Reaching a chosen band gap in Mg2ZnCdO4 (R-3m) by adjusting the pressure

This work finds, by PBEsol calculations with VASP, the pressure for which the band gap of Mg2ZnCdO4 (R-3m) equals 2.105 eV to within 0.020 eV. Within this study, simulations are restricted to 0, 5, 10 and 15 GPa.

At 10 GPa, the initial calculation yields 2.002 eV. This is too low, and one run does not indicate the direction, so a second run at 5 GPa follows. It gives 1.883 eV.

Linear estimation from the last two points suggests about 14.3 GPa, so 15 GPa is run next, yielding 2.111 eV. Reaching 2.111 eV at 15 GPa, the calculation meets the target.